Among 9 crystals that contain selenium, we search for one with a band gap of 2.169 eV within 0.070 eV. Candidates are computed one by one using DSH in VASP 6.6.1. Geometry relaxation had been carried out with HSE06 before these calculations. The mean atomic mass of each candidate is already known and listed below.

| candidate | mean atomic mass (u) |
|---|---|
| Zn3Al3SbAs2Se3 (Cm) | 65.5 |
| ZnAlAsSe (R3m) | 61.6 |
| MgSe (P4_2/mnm) | 51.6 |
| CdCu2SiSe2S2 (Fmm2) | 61.2 |
| Zn3Al3Sb2AsSe3 (Cm) | 69.4 |
| ZnAlSbSe (R3m) | 73.3 |
| Sr2Cu2SeOF2 (P4mm) | 54.4 |
| Sr2Cu2SeSF2 (P4mm) | 56.4 |
| Sr4Cu4Se2SOF4 (I4mm) | 55.4 |

Earlier results for crystals that contain selenium indicate that those with a higher mean atomic mass mostly have a smaller band gap, which is used to guide the search.

We begin with Zn3Al3Sb2AsSe3, obtaining 1.690 eV. A lower mean atomic mass is needed, and Zn3Al3SbAs2Se3 (65.5 u) is calculated next, returning 2.192 eV. Since this agrees with the target of 2.169 eV, the search ends with this crystal.